Target: density of Bi2Te2Se (P2/m) equal to 7.420 g/cm³, within 0.030 g/cm³. The share of Te replaced by S needed is found from optB88-vdW calculations in SIESTA. No settings other than 0, 25, 50, 75 and 100 % can be run.

A first run at 100 % gives 6.758 g/cm³. The first run was made at an end of the available range and gave a value that was too low, so only settings on one side remain. 75 % was run next and gave 6.946 g/cm³. Right direction, too short a step. A run further on, at 50 %, gives 7.154 g/cm³. The linear estimate is about 18 %. Nearest setting: 25 %. Result: 7.299 g/cm³. A straight line through the last two runs reaches the target at about 4 %. The nearest available setting, 0 %, gives 7.404 g/cm³. The value is within the tolerance, and the search was stopped here, after five runs.